The task was to find the strain along [0001] under uniaxial stress that brought the volume per atom of WMo2 (CdI2 type) to 16.09 Å³, within 0.01 Å³. Each run was a PET-OMat-S calculation done in UPET 0.3.1. We could only run calculations at -1.5, 0, +1.5 and +3 %, so we limited the search to these settings.

We started at 0 % and got 15.92 Å³.

At this point the value was too low. We knew that stretching a crystal usually gives it more volume, so we chose +3 % as the next setting, on the side that this pointed to. It gave 16.09 Å³.

This met the target of 16.09 Å³ within the tolerance, so we stopped.